Using PET-OMat-S in UPET 0.3.1, we calculate the lattice parameter c of Zn6AgAu (R-3m) at several values of the pressure until it reaches 21.668 Å, within 0.030 Å. Here the available settings are 0, 2.5, 5 and 7.5 GPa, and results exist for no others.

The search opens with a run at 0 GPa, which gives 21.875 Å. As the value we have is too high, we use the fact that pressure usually shortens the lattice parameters to decide where to go next. This points to 5 GPa, for which the calculation gives 21.466 Å.

A linear estimate based on the last two runs gives about 2.5 GPa. The nearest possible setting, 2.5 GPa, yields 21.651 Å. The result agrees with 21.668 Å to within the tolerance, and no further runs are needed.